# Finding a crystal with a chosen effective electron mass among crystals that contain aluminium

Task: among 12 crystals that contain aluminium, find one with an effective electron mass of 0.468 mₑ, within 0.030 mₑ. I compute one candidate at a time, using PBEsol in GPAW 26.7.0.

Known minimum direct gaps of the candidates, from earlier calculations:

```
candidate    structure  minimum direct gap (eV)
Al4Ga4SbAs7         Pm                      0.4
BaAlBO3F2        P-62c                      6.4
SrTiAl2O6        I-42m                      1.7
Al4As3P          P-43m                      1.2
Al2PN            P-4m2                      1.7
AlGaTeS2          Imm2                      2.0
AlBN2           Pmc2_1                      4.6
AlInAs2         Pmn2_1                      0.6
Al5SbAs4          Imm2                      0.8
ScAl2BiO6          R32                      2.4
AlGa5As2P4        P3m1                      0.9
AlGaHgSe4          I-4                      1.4
```

My choice follows earlier results for crystals that contain aluminium, in which the effective electron mass is mostly larger where the minimum direct gap is larger. Al4Ga4SbAs7 comes first. It gives 0.058 mₑ. Too low a result was obtained, and the next candidate, AlGaTeS2, was picked for its larger minimum direct gap of 2.0 eV. Its result is 0.344 mₑ. Linear estimate: the target lies near a minimum direct gap of 2.7 eV. The closest remaining candidate is ScAl2BiO6 (2.4 eV), which gives 0.466 mₑ. This crystal meets the target. Done after three runs.